The question was which of 11 crystals of space group C2/c comes to a shear modulus of 132 GPa, within 6 GPa. I calculated the shear modulus one candidate at a time with PET-OMat-S in UPET 0.3.1.

Earlier calculations give the formation energy for every candidate, and I have collected these in the following table.

```
candidate  formation energy (eV/atom)
YIn2N3                        −0.4351
CsFeTe2                       −0.4513
KFeTe2                        −0.4083
TaNb2C3                       −0.5643
HfNbC2                        −0.7874
Sc3AlInN5                     −1.3086
RbFeTe2                       −0.4189
PtP2                          −0.5866
Rb3GaP2                       −0.3686
Co2Os                          0.0728
HfTi2N3                       −1.7783
```

In earlier results for crystals of space group C2/c, the ones with a higher formation energy mostly have a lower shear modulus, so I picked candidates with that in mind.

The first candidate was Sc3AlInN5, with a shear modulus of 125 GPa.

Since the result was below the target, I moved to HfTi2N3, with a lower formation energy of −1.7783 eV/atom, and got 137 GPa.

That matches 132 GPa, so this crystal is the one the search was after.